**Finding the biaxial strain in the (100) plane that gives ZrHfO4 (P2_1) a chosen strain normal to the plane**

Using UPET with PET-OMAD-S, we search for the biaxial strain in the (100) plane at which ZrHfO4 (P2_1) reaches a strain normal to the plane of 1.051 %, within 0.100 %. Calculations are available only at the following settings: -1.6, -0.8, +0.8 and +1.6 %.

At -0.8 %, the first calculation gives 0.525 %. The value so far is too low. Since a crystal that is stretched in a plane usually gets thinner across it, the next setting should lie on the side this indicates, so we try -1.6 %. It gives 1.013 %. With this, the target of 1.051 % is met within the tolerance, and the search is complete.